## Crystals of space group I4/mmm screened by density

Calculations with PBE in VASP 6.6.1 were made for one candidate after another, to find among 8 crystals of space group I4/mmm one with a density of 2.09 g/cm³ within 0.30 g/cm³.

The known values of mean atomic mass for the candidates were:

```
candidate,mean atomic mass (u)
Na2Li2ZrP2,30.43
Hf5H2,127.78
ScPb2,153.12
Lu4ZrO,134.52
Zr2PdN4,49.27
AlAs5,66.93
Zr3F2,62.33
BiH,104.99
```

For crystals of space group I4/mmm, earlier results showed that the density was mostly higher where the mean atomic mass was higher. The search made use of this.

Calculation began with Hf5H2, whose density came out at 11.87 g/cm³. The result exceeded the target, and Na2Li2ZrP2, whose mean atomic mass was 30.43 u, was chosen for its lower mean atomic mass. It gave 1.73 g/cm³. From the last two results, a straight line gave a mean atomic mass of roughly 33.89 u for the target. Zr2PdN4, with 49.27 u, was nearest among those left and gave 6.86 g/cm³. The search ended without a match. From the results so far and the rule that guided the search, the wanted crystal was expected to have a mean atomic mass between 30.43 u and 49.27 u, but none of the untried candidates fell in that range. The closest result was that of Na2Li2ZrP2, at 1.73 g/cm³.